**Selection of a crystal by maximum atomic spin moment from films that contain nickel**

The aim is to find which of 9 films that contain nickel has a maximum atomic spin moment of 0.7 μB, within 0.1 μB. The maximum atomic spin moment is calculated with PBEsol in SIESTA 5.4.2, one candidate at a time. Earlier calculations provide the mean nearest-neighbour distances below for the candidates.

| candidate | crystal structure | film | mean nearest-neighbour distance (Å) |
|---|---|---|---|
| CoNiCu2(110) | Pmmm | 8.1 Å | 2.38 |
| Mn2FeNi(110) | P4mm | 3.5 Å | 2.40 |
| CrNi2S2(10-11) | – | 8 Å, Cr at the surface | 2.23 |
| Co3Ni2Cu3(111) | – | 8 Å, Co at the surface | 2.44 |
| FeCoNiO3(001) | – | 13 Å, Co at the surface | 2.06 |
| VNi2S2(10-11) | – | 8 Å, V at the surface | 2.23 |
| NiPt(110) | – | 8 Å, Pt at the surface | 2.55 |
| NiCu(10-10) | R-3m | 3.6 Å | 2.38 |
| Ni2Pt(010) | P2_1/m | 5.3 Å | 2.43 |

The choice is guided by earlier results for films that contain nickel: where the mean nearest-neighbour distance is larger, the maximum atomic spin moment is mostly smaller.

The search begins with FeCoNiO3(001), at 3.7 μB. Since the value exceeds the target, Mn2FeNi(110) follows, with a larger mean nearest-neighbour distance (2.40 Å) and a result of 3.7 μB. The value is above the target. A candidate with a larger mean nearest-neighbour distance, NiPt(110) at 2.55 Å, gives 0.8 μB. This is within tolerance of the target, 0.7 μB, so this crystal is the one sought. The search took three runs.